Candidates: 11 crystals of three elements. Wanted: a mean nearest-neighbour distance of 2.4673 Å, tolerance 0.0300 Å. The mean nearest-neighbour distance is computed candidate by candidate with PBE in the unnamed code. Already available for all candidates: the mean atomic mass.

| candidate | mean atomic mass (u) |
|---|---|
| GeSe2O6 (P2_1/c) | 36.29 |
| Al2HgS4 (P-42m) | 54.68 |
| Zr2GeO6 (C2) | 39.01 |
| NbRuN2 (P4/mmm) | 55.50 |
| Cd2P2O7 (C2/m) | 36.25 |
| Al2GaAs3 (Cm) | 58.08 |
| Sc5Ga3O12 (R3) | 31.30 |
| Si5Sn2Pb (Cm) | 73.13 |
| MoTeO6 (I4/m) | 39.94 |
| TiPtSi2 (Pmc2_1) | 74.78 |
| Nb3Mo2N5 (R-3m) | 54.07 |

Guide for this search: among crystals of three elements, those with a higher mean atomic mass mostly have a larger mean nearest-neighbour distance. This comes from earlier results. Starting candidate: Sc5Ga3O12, with 1.9994 Å. The value is too low, so the search moves to a higher mean atomic mass. Al2HgS4 has 54.68 u, and its result is 2.3311 Å. That is too low. Next comes a crystal with a higher mean atomic mass: Al2GaAs3, at 58.08 u. It gives 2.4779 Å. This is the crystal the search was for. The search ends.